# Finding a crystal with a set effective electron mass among crystals of three elements

Goal: find, among 10 crystals of three elements, a crystal whose effective electron mass is 0.22 mₑ give or take 0.02 mₑ. Method: PBE, code: VASP 6.6.1, one crystal per run. From earlier calculations we already know the band gap of every candidate. Here they are:

| candidate | band gap (eV) |
|---|---|
| LuIn3O6 (Cm) | 1.466 |
| GdScO3 (Pmm2) | 1.527 |
| Li8Se3S (Pm-3m) | 2.974 |
| ZnRh2O4 (spinel) | 0.856 |
| La3LuO6 (P3m1) | 3.825 |
| ZnPb2S3 (I4/mmm) | 0.357 |
| NaLi3O2 (Pn-3m) | 3.753 |
| Ga3InN4 (Amm2) | 0.647 |
| Ga3As2P (I-4m2) | 0.582 |
| Al5InN6 (Pm) | 2.180 |

Earlier results tell us that for crystals of three elements, the effective electron mass is mostly larger when the band gap is larger. That guides the choice here.

First up is ZnRh2O4, with a result of 0.51 mₑ. Too high. The next candidate is ZnPb2S3, with a smaller band gap of 0.357 eV, and it gives 0.22 mₑ. This is within the tolerance, so the search ends with this crystal after two runs.